Which of 12 crystals that contain gadolinium attains a formation energy of -2.6696 eV/atom, within a tolerance of 0.1000 eV/atom? Candidates are calculated in turn, at the PBE level in the unnamed plane-wave code.

Each candidate's mean atomic mass is known from the outset and appears in the table that follows.

| candidate | structure | mean atomic mass (u) |
|---|---|---|
| GdScSi2 | Amm2 | 64.59 |
| Gd2O3 | Ia-3 | 72.50 |
| LaGdGe2Sn2 | I-4m2 | 113.14 |
| GdYSb2 | R-3m | 122.42 |
| GdGeSn | I-4m2 | 116.20 |
| GdGaO3 | R3c | 54.99 |
| KGdIr2S6 | P4/mmm | 77.31 |
| LaGd3O6 | P3m1 | 70.67 |
| GdAgHgPt | F-43m | 165.20 |
| GdVO4 | I4_1/amd | 45.36 |
| Gd3Sc4InO12 | P3m1 | 47.92 |
| EuGdO2 | R3m | 85.30 |

Among crystals that contain gadolinium, a higher mean atomic mass has generally gone together with a higher formation energy in earlier results. The search makes use of this.

The first candidate is LaGdGe2Sn2, whose formation energy comes out at -0.5279 eV/atom. The next candidate, GdGaO3, has a lower mean atomic mass, namely 54.99 u, since the last result was too high. Its value is -2.5998 eV/atom. This is the crystal that was looked for, and no further candidates need be examined.